I want to know at what share of N replaced by As the distance to the site's neighbours of Ta2Nb3N5 (C2) comes to 2.4351 Å, within 0.0100 Å, and I determine this from r2SCAN calculations run in VASP. I can run the calculation at 0, 6.67, 10 and 20 % and at no other setting.

The first run, at 0 %, gives 2.2290 Å. I began at one end of the available settings. The value was too low, so the only settings left to try were on one side, and I continued with 6.67 %. It gave 2.3945 Å.

Since the change went the right way but fell short, the next setting is 10 %, further along. Result: 2.4084 Å. A straight line through the last two runs reaches the target at about 16.4 %. The nearest available setting is 20 %, which gives 2.4365 Å. That meets the target within tolerance. I ended the search after four runs.